Question: which of 8 crystals that contain oxygen has an elastic constant C12 of 96.44 GPa, within 8.00 GPa? We calculate the elastic constant C12 with optB88-vdW in SIESTA, one candidate at a time.

Known volumes per atom of the candidates, from earlier calculations:

| candidate | volume per atom (Å³) |
|---|---|
| Li5AgSO2 (P4/mmm) | 13.616 |
| Cd3SnO (Pm-3m) | 20.893 |
| SrTaO3 (cubic perovskite) | 13.292 |
| NbAlPb2O6 (Fm-3m) | 12.407 |
| CdO (zinc blende) | 16.817 |
| HfO2 (P4_2/nmc) | 11.285 |
| Sr3SnO (Pm-3m) | 27.219 |
| ReTcO6 (P4/mmm) | 13.459 |

Among crystals that contain oxygen, a larger volume per atom has mostly gone with a lower elastic constant C12 in earlier results, so the search uses that.

The first run, for Li5AgSO2, gives 11.78 GPa. The value falls short. A smaller volume per atom should help, so HfO2, at 11.285 Å³. It gives 232.32 GPa. On a straight line through the last two points, the target needs a volume per atom of roughly 12.721 Å³. Nearest among those left: NbAlPb2O6, at 12.407 Å³. It gives 125.75 GPa. A straight line through the last two results puts the target at a volume per atom of about 12.716 Å³. Of the candidates left, SrTaO3 comes nearest, at 13.292 Å³, and gives 88.81 GPa. This crystal meets the condition, and the search ends here.